Finding a crystal with a chosen maximum zone-centre phonon frequency without LO shift among crystals of three elements

Among 8 crystals of three elements, I want one whose maximum zone-centre phonon frequency without LO shift is 349.8 cm⁻¹, within 5.0 cm⁻¹. I run PBE+D3(BJ) in VASP, one candidate after another.

The volume per atom of every candidate is already known from earlier calculations. I list them here.

```
candidate  structure  volume per atom (Å³)
HfSeS         P2_1/m                 23.02
SbAsSe3          R3m                 24.19
InAuBr4         C2/m                 29.41
PtSn2S6        P-3m1                 20.83
MgSnS2          I4mm                 21.05
ZrSnS4          P2/m                 22.30
NaLiH2        P4/mmm                 10.55
ScAgI4          P2/m                 34.04
```

Among crystals of three elements, a larger volume per atom has mostly gone with a lower maximum zone-centre phonon frequency without LO shift in earlier results. This guides my choice. I start with HfSeS. Its maximum zone-centre phonon frequency without LO shift comes out at 311.2 cm⁻¹. Too low a result was obtained, and the next candidate, ZrSnS4, was picked for its smaller volume per atom of 22.30 Å³. Its result is 329.6 cm⁻¹. Below target. The next choice is PtSn2S6, with a smaller volume per atom of 20.83 Å³, giving 357.8 cm⁻¹. The last two results, joined by a straight line, point to a volume per atom of about 21.25 Å³. I pick MgSnS2, at 21.05 Å³, and get 336.8 cm⁻¹. I made four runs in total and found nothing. Judging by those results and the search rule, the wanted volume per atom lies between 20.83 Å³ and 21.05 Å³. I have no untried candidate there. The closest I got was 357.8 cm⁻¹, for PtSn2S6.